Using UPET 0.3.1 with PET-OMat-S, we search for the share of Ga replaced by In at which the volume per atom of GaP (zinc blende) equals 26.5 Å³ to within 0.3 Å³. Only the following settings can be computed: 0, 25, 50, 75 and 100 %.

At 50 %, the first calculation yields 23.6 Å³. That lies below the target. To see which direction helps, we add a run at 25 %, and obtain 22.2 Å³. That step moved us away from the target. The next run is therefore at 75 %, on the other side, and gives 25.0 Å³. That step helped, though not enough, so we continue to 100 %. The result there is 26.5 Å³. This value is close enough to the target, so the search is finished.

For reference, here are all of these runs again, in the order in which they were made.

| share replaced (%) | volume per atom (Å³) |
|---|---|
| 50 | 23.6 |
| 25 | 22.2 |
| 75 | 25.0 |
| 100 | 26.5 |